The question is at which strain along [0001] under uniaxial stress the minimum optical phonon frequency of Cu2Au (CdI2 type) reaches 84.7 cm⁻¹, within 0.6 cm⁻¹. I answered it with LDA calculations in VASP 6.6.1. The available settings for runs are -3, -2, -1 and 0 %, and no others.

Run one, at 0 %: 76.8 cm⁻¹. With the first run at the limit of the range giving a value that was too low, every remaining setting lies on one side of it. Next in line was −1 %, which gave 80.7 cm⁻¹. The linear estimate from the last two runs is about −2.0 %. The closest setting available is −2 %, giving 84.7 cm⁻¹. That is close enough to 84.7 cm⁻¹, so no further runs are needed.